# Finding the biaxial strain in the (111) plane at which ZnS (zinc blende) reaches a target band gap

For ZnS (zinc blende), the biaxial strain in the (111) plane is sought at which the band gap comes to 2.234 eV, with a tolerance of 0.007 eV. Each run is a revPBE calculation in Quantum ESPRESSO. Structural relaxation preceded these calculations and was performed with PBEsol. Calculations are available only at -1, -0.5, 0, +0.5 and +1 %.

A first calculation at 0 % yields 2.353 eV. The result lies above the target. To find out which way to move, a second run is made at +1 %, giving 2.235 eV. The result is close enough to 2.234 eV to lie within the tolerance, so the search stops here.